For CsCu2Cl3 (Cmcm), I determine with PET-OMat-S+D3(BJ) calculations in UPET 0.3.1 the biaxial strain in the (001) plane at which the density comes to 4.05 g/cm³ within 0.01 g/cm³. For this question I was limited to -0.8, 0, +0.8 and +1.6 %.

I start at +0.8 % and obtain 3.97 g/cm³. At this point my result was too low. It is known that stretching a crystal usually lowers its density, so the next setting I chose was 0 %, and it yielded 4.02 g/cm³. The last two runs, joined by a straight line, put the target at roughly -0.48 %. At -0.8 %, the nearest available setting, I find 4.05 g/cm³. This matches the target of 4.05 g/cm³ within the tolerance, so I stopped the search after three runs.